Which of 13 crystals that contain hafnium has a maximum zone-centre phonon frequency without LO shift of 354.1 cm⁻¹, within 20.0 cm⁻¹? To answer this, we run PBEsol calculations in VASP, one candidate at a time.

For every candidate, the mean atomic mass is already known. The table shows these values.

```
candidate           mean atomic mass (u)
ZrHfO4 (I-4m2)                     55.62
ZrHfN2 (C2/m)                      74.43
HfMoC2 (P-3m1)                     74.62
HfTiSO (P3m1)                      68.60
HfS (WC type)                     105.28
LiHf2 (I4/mmm)                    121.31
RbScHf2O6 (P4/mmm)                 58.34
HfSiGe2O8 (Cmmm)                   39.99
Hf3SnO8 (Immm)                     65.18
HfGaAu2 (Heusler)                 160.54
HfGeO4 (P4/mmm)                    52.52
ZrHfTi2O8 (Pmm2)                   41.12
Li8HfO6 (R-3)                      22.00
```

Earlier results for crystals that contain hafnium show that those with a higher mean atomic mass mostly have a lower maximum zone-centre phonon frequency without LO shift. I use this to guide the choice.

Our first calculation treats RbScHf2O6 and gives a maximum zone-centre phonon frequency without LO shift of 695.5 cm⁻¹. This is above the target, so we pick a crystal with a higher mean atomic mass next: LiHf2, with a mean atomic mass of 121.31 u. It gives 375.2 cm⁻¹. Since the last value is too high, the next candidate is HfGaAu2, with a higher mean atomic mass of 160.54 u. We obtain 121.1 cm⁻¹. The search toward the target of 354.1 cm⁻¹ ends without a match. Based on the results and the rule I follow, the mean atomic mass should lie between 121.31 u and 160.54 u, but none of the candidates I have not yet tried falls there. The closest value belongs to LiHf2: 375.2 cm⁻¹.